Which of 12 films that contain chlorine has an ionisation energy of 5.88 eV, within 0.10 eV? To answer this, we calculate the ionisation energy of one candidate after another with PBE+D3 in GPAW 26.7.0. Before these calculations, the structures were relaxed with a different method, PBEsol.

For each candidate, the band gap has already been calculated. The table gives these values.

| candidate | crystal structure | film | band gap (eV) |
|---|---|---|---|
| ZnCl2(110) | I-42d | 9.7 Å | 3.8 |
| BaHCl(100) | – | 9 Å, Ba at the surface | 3.6 |
| BaCaH2Cl2(100) | – | 9 Å, Ca at the surface | 3.9 |
| Cd2H2BrClO2(11-20) | P3m1 | 9.2 Å | 2.7 |
| LiCl(110) | rock salt | 5.4 Å | 4.6 |
| BaSrH2Cl2(100) | – | 9 Å, Sr at the surface | 4.0 |
| Mg2AsCl(11-20) | R3m | 10.9 Å | 0.7 |
| Na5Br2Cl3(001) | C2/m | 12.8 Å | 4.5 |
| Cd2AsCl(11-20) | P3m1 | 4.4 Å | 1.8 |
| BaPbH2Cl2(100) | – | 9 Å, Pb at the surface | 2.2 |
| Mg3H2Cl4(100) | I4/mmm | 7.3 Å | 4.5 |
| Ca2SbCl(11-20) | P3m1 | 9.2 Å | 1.3 |

The choice is guided by a tendency seen in earlier results for films that contain chlorine: a larger band gap mostly goes with a higher ionisation energy.

The first calculation, for Mg2AsCl(11-20), yields an ionisation energy of 4.54 eV.

Too low a value calls for a larger band gap. The next candidate is BaPbH2Cl2(100), at 2.2 eV, and it yields 4.98 eV.

The result falls short of the target. We therefore turn to BaHCl(100), whose band gap is larger at 3.6 eV, and obtain 4.86 eV.

Contrary to the guide, the value for BaHCl(100) departs from the target. The band gap does not account for everything, and the search is continued. As the result is too low, we proceed to LiCl(110), whose band gap of 4.6 eV is larger. The calculation gives 5.95 eV.

The result matches the target of 5.88 eV within the tolerance, so this is the crystal we were looking for.